Determination of the biaxial strain in the (0001) plane at which Ta5N6 (P6_3/mcm) attains a target strain normal to the plane

The question addressed was at which biaxial strain in the (0001) plane the strain normal to the plane of Ta5N6 (P6_3/mcm) attains −1.107 %, within 0.200 %. It was answered by PET-MAD-S 1.6 calculations performed with UPET. No runs can be carried out except at -2, -1, +1 and +2 %.

A first calculation was made at −1 %, yielding 0.743 %.

A value that is too high has been obtained up to this point. Since a crystal that is stretched in a plane usually gets thinner across it, the setting +1 % is selected next, and the result is −0.787 %.

The previous change proved too small. Proceeding in the same direction, a run at +2 % was carried out and yielded −1.550 %.

Between +1 % and +2 %, which are neighbours among the available settings, the target of −1.107 % is passed, but neither of their results falls within the tolerance. The result closest to the target is that of +1 %, with −0.787 %. By a straight line between the two results, the target would be reached at about +1.4 %.